A numerical search through single layers that contain bromine for a wanted minimum direct gap

Which of 10 single layers that contain bromine has a minimum direct gap of 3.12 eV, within 0.10 eV? I calculate the minimum direct gap candidate by candidate with PBEsol in GPAW. The table below lists the mean nearest-neighbour distance of each candidate, taken from earlier calculations.

```json
[
  {"candidate": "Si4BrN4Cl3", "mean nearest-neighbour distance (Å)": 2.0047},
  {"candidate": "BiBr3", "mean nearest-neighbour distance (Å)": 2.8674},
  {"candidate": "AgBr", "mean nearest-neighbour distance (Å)": 2.7115},
  {"candidate": "SrIBr", "mean nearest-neighbour distance (Å)": 3.1178},
  {"candidate": "HgBr2", "mean nearest-neighbour distance (Å)": 2.6431},
  {"candidate": "MgBr2", "mean nearest-neighbour distance (Å)": 2.6678},
  {"candidate": "Zr2As2BrCl", "mean nearest-neighbour distance (Å)": 2.6502},
  {"candidate": "PbBr2", "mean nearest-neighbour distance (Å)": 3.0247},
  {"candidate": "CdPbBr4", "mean nearest-neighbour distance (Å)": 2.8179},
  {"candidate": "Ti4BrN4Cl3", "mean nearest-neighbour distance (Å)": 2.1507}
]
```

I guide the choice by a trend seen in earlier results for single layers that contain bromine: those with a larger mean nearest-neighbour distance mostly have a larger minimum direct gap.

I start with AgBr. Its minimum direct gap comes out as 1.75 eV.

With the result below the target, I go to a larger mean nearest-neighbour distance and calculate PbBr2 (3.0247 Å). It gives 3.07 eV.

This crystal is the one I was looking for, so the search ends here.